In this exercise, the volume per atom of 11 crystals of three elements is calculated one candidate at a time, using PBE in VASP, until one comes within 0.8 Å³ of 7.7 Å³.

For every candidate, the mean atomic mass is already known and is given in the following table.

| candidate | mean atomic mass (u) |
|---|---|
| TaRh3N4 (Pm-3m) | 68 |
| ZnBe2Se3 (I-4m2) | 53 |
| ZnBe3Se4 (I-43m) | 51 |
| Al4RuGe (F-43m) | 47 |
| Sc4InSb (F-43m) | 69 |
| BaFeO3 (cubic perovskite) | 48 |
| Si3C3N8 (Pm) | 17 |
| CaZr3N2 (R-3m) | 57 |
| AlB2H2 (Cmmm) | 10 |
| Sn4Se3S (I4/mmm) | 93 |
| NaSr2Sn3 (P6/mmm) | 92 |

For crystals of three elements, previous calculations suggest that the mean atomic mass and the volume per atom tend to rise together. We choose the next candidate on that basis.

For CaZr3N2, the first candidate, the calculated volume per atom is 20.6 Å³. Too high. A lower mean atomic mass should help, so Si3C3N8 is next, with a mean atomic mass of 17 u. It gives 8.4 Å³. This is the crystal we were looking for, so the search stops here.